The aim here is to find, among 11 crystals of space group R3, one with a band gap of 2.693 eV to within 0.100 eV. Each candidate is calculated in turn using r2SCAN in VASP 6.6.1. The table below summarizes what earlier calculations give for the formation energy of each candidate.

```
candidate	formation energy (eV/atom)
InCuGeSnO6	-1.5485
ZnCuSi2O6	-2.1692
Si5Ge2SnC4	0.2409
La2LuInO6	-3.2465
Mg2CdO3	-2.3130
Cd3SeS2	-0.7781
ScIn3O6	-2.3456
MgZrCdGeO6	-2.5246
Ag3SCl	-0.3111
Cd6Se5S	-0.7579
NaZr2BiO6	-2.8691
```

For crystals of space group R3, a higher formation energy has mostly gone along with a smaller band gap in earlier results. That trend guides which candidate to try.

1. We begin with MgZrCdGeO6, whose band gap comes out as 3.744 eV.
2. With the result above the target, we try InCuGeSnO6, whose formation energy of −1.5485 eV/atom is higher. Its result is 0.000 eV.
3. From a linear estimate based on the last two results, the target lies at a formation energy of about −2.2506 eV/atom. Among those left, Mg2CdO3 is nearest (−2.3130 eV/atom) and gives 2.092 eV.
4. A linear estimate from the last two results points to a formation energy near −2.5326 eV/atom. The nearest remaining candidate is ScIn3O6, at −2.3456 eV/atom, which yields 2.752 eV.

That settles it: this is the crystal the search set out to find.